### The biaxial strain in its plane that gives PbSe (single layer) a chosen ionisation energy

At which biaxial strain in its plane does the ionisation energy of PbSe (single layer) reach 4.556 eV? A deviation of 0.030 eV is allowed. The runs use PBEsol in GPAW. The settings at which a calculation may be performed are restricted to 0, +1.2, +2.4 and +4.8 %.

The search begins at 0 %. There the value is 4.403 eV. The first value was too low. It came from a setting at the end of the range. Every other setting lies on the same side. We try +2.4 % and get 4.675 eV. The last two runs give a straight line. That line hits the target at roughly +1.4 %. So the next run is at +1.2 %. It yields 4.544 eV. The target is 4.556 eV, and this is within the tolerance. We stop here.